We search for the pressure at which the volume per atom of Ga8SeS7 (P3m1) reaches 21.7 Å³ within 0.1 Å³, using PBE+D3(BJ) calculations in GPAW. The available settings are limited to 0, 0.5, 1 and 2 GPa.

Our starting point is 0 GPa, with a result of 22.1 Å³. We know that pressure lowers the volume per atom. As the present value is too high, the search continues with 0.5 GPa and obtains 21.8 Å³. The search therefore ends after two runs, since the result falls within the tolerance.